Screening crystals of three elements for a given band gap

Among 13 crystals of three elements, which one has a band gap of 2.12 eV, within 0.20 eV? HSE06 calculations in VASP are run for one candidate at a time. Before these calculations, all structures had been relaxed with PBE.

Known mean atomic mass for each candidate:

```
candidate,structure,mean atomic mass (u)
LiAlSe2,R3m,47.97
ZrGeO4,I-4m2,37.98
Hf3TiS8,P-4m2,69.98
Li6HgO4,P4_2/nmc,27.84
RbAgSe,I4/mmm,90.77
MgSO4,Cmcm,20.06
Ru2SiGe,P2_1,75.71
ZrGe3O8,Pmmm,36.43
Cu4SnAs10,R3m,74.81
K2Sn2O3,R-3m,51.94
AlCuSe2,I-42d,62.12
Li3SbO4,Pmn2_1,25.82
Sc2CdS4,spinel,47.22
```

For crystals of three elements, earlier results indicate that the band gap is mostly smaller where the mean atomic mass is higher. The search uses this to decide which candidate to try. Run 1 is K2Sn2O3. Its band gap comes out as 1.91 eV. The result is below the target. LiAlSe2 has a lower mean atomic mass (47.97 u) and is tried next. It gives 1.62 eV. For LiAlSe2, the value moved the wrong way. The mean atomic mass is not the only factor. The search goes on. We are below the target, so we look for a lower mean atomic mass. The choice falls on ZrGeO4, with 37.98 u, which gives 4.44 eV. A linear estimate from the last two results gives a mean atomic mass of about 46.20 u. The nearest candidate left is Sc2CdS4 (47.22 u). Result: 2.00 eV. This crystal meets the target. Done.